Which of 12 crystals of space group C2/m that contain tellurium had a density of 6.03 g/cm³, within 0.07 g/cm³? The density was calculated for one candidate at a time with r2SCAN+D3(BJ) in the unnamed code.

The mean atomic mass was already known for every candidate, as the table below lists.

```
candidate      mean atomic mass (u)
Hf2Te3S                         129
Bi2TeSe2                        141
Sb2As2Te3Se2S                    97
AsPTe3                           98
HfTeSe                          128
Bi4Sb2Te9                       149
Sb2As2Te3S3                      87
Ga2Te5                          111
TiGeTe6                         111
SbAsTe3                         116
Sb2As2Te3Se3                    101
BiSbTe3                         143
```

This rule held for crystals of space group C2/m that contain tellurium in earlier results: those with a higher mean atomic mass mostly had a higher density. It shaped the order of the search.

First came Sb2As2Te3S3, and its density turned out to be 5.45 g/cm³.

With the result too low, the next pick was Sb2As2Te3Se3, whose mean atomic mass was higher at 101 u. It gave 6.04 g/cm³.

Sb2As2Te3Se3 gave 6.04 g/cm³, close enough to 6.03 g/cm³. In all, two runs were needed.